## Finding the pressure that gives ZrMoN2 (P-6m2) a desired lattice parameter c

At which pressure does the lattice parameter c of ZrMoN2 (P-6m2) come to 5.564 Å, within a tolerance of 0.003 Å? To answer this, a series of PBEsol calculations was run in ABINIT. Calculations are available only at 0, 2.5, 5, 7.5 and 10 GPa, so the answer can be given only in terms of these settings.

The first run, at 10 GPa, gives 5.516 Å. The present value is too low. Given that pressure usually shortens the lattice parameters, the appropriate step is towards 7.5 GPa, and the run at that setting returned 5.531 Å. A linear estimate from the two latest runs gives about 2.0 GPa for the target, and the nearest available setting, 2.5 GPa, produces 5.563 Å. This falls within the tolerance around the target of 5.564 Å, so the search closes after three runs.